Among 14 crystals that contain gallium, we are looking for a band gap of 2.18 eV, within 0.08 eV, calculating one candidate after another with LAK in VASP. The crystal structures were relaxed beforehand with PBEsol. The mean atomic mass is already known for every candidate and is listed below.

| candidate | structure | mean atomic mass (u) |
|---|---|---|
| ScGaCu2O4 | P-3m1 | 38 |
| GaAs | zinc blende | 72 |
| ScGa3Cu4O8 | P-3m1 | 40 |
| Al2GaInP4 | Cm | 45 |
| AlGaNiPd | P4mm | 65 |
| GaAlAs2 | Cm | 62 |
| Ga3In4AsP6 | R3m | 66 |
| CeGa3Pt | I-4m2 | 109 |
| AlGa2SbN4 | P-42m | 43 |
| AlGa2Sb4As | P-4m2 | 91 |
| GaIn | CsCl type | 92 |
| AlGaIn2As2P2 | Pm | 67 |
| GaInSb2 | R-3m | 107 |
| Ga3InP4 | R3m | 56 |

We lean on earlier results for crystals that contain gallium, in which a higher mean atomic mass mostly goes together with a smaller band gap.

The first candidate is GaAlAs2, and it gives 1.86 eV.

Too low. Going to a lower mean atomic mass, we tried Al2GaInP4 (45 u) and got 2.19 eV.

That does it. Al2GaInP4 gives 2.19 eV, which meets the target of 2.18 eV, after two runs in total.